### EuZnCdP2 (P3m1): finding the biaxial strain in the (11-20) plane that gives a chosen density

For EuZnCdP2 (P3m1) I wanted the biaxial strain in the (11-20) plane at which the density reaches 6.10 g/cm³, within 0.03 g/cm³. I searched for it with PBEsol calculations in VASP. The available settings are -3, -1.5, 0, +1.5 and +3 %. No runs are possible between or beyond these values.

The search began at 0 %, with a result of 6.34 g/cm³. At this point the result was too high. It is known that stretching a crystal usually lowers its density, and that told me which side to search on. The next setting was +3 %, with a result of 6.09 g/cm³. Since this lies within the tolerance, no further runs were needed. The search took two runs in total. By interpolating between the runs, I place the exact target of 6.10 g/cm³ at about +2.88 %.